Strain along [11-20] under uniaxial stress as a control on the uniaxial stress of KBe2BO3F2 (R32)

We ask at which strain along [11-20] under uniaxial stress the uniaxial stress of KBe2BO3F2 (R32) reaches -3.020 GPa, within 0.300 GPa, and answer with PBEsol calculations in VASP. Runs are available at -1.6, -0.8, +0.8 and +1.6 % and at no other setting, so the answer must be one of these.

At -0.8 %, our first run yields -1.585 GPa. The last value is too high, and more stretching needs more tensile stress. So we step to -1.6 %, where the calculation returns -3.194 GPa.

The result matches -3.020 GPa within the tolerance, which ends the search. If we interpolate between the runs, exactly -3.020 GPa lies at about -1.513 %.